Tuning InN (rock salt) to a chosen mean nearest-neighbour distance by varying the thickness of a film with (001) faces

Our aim is a mean nearest-neighbour distance of 2.293 Å for InN (rock salt), within 0.001 Å. The setting to vary is the thickness of a film with (001) faces, and each run is an LDA calculation in CP2K. Runs can be done at 4.7, 9.3, 14 and 18.6 Å, but not at any setting in between or beyond.

At 14 Å, the first result is 2.301 Å. That is too high, and one run does not show which way to go, so a second run is made at 18.6 Å. It gives 2.303 Å. The last step went the wrong way, so the next run is at 9.3 Å, on the other side. It gives 2.293 Å. That meets the target of 2.293 Å. The search is complete after three runs.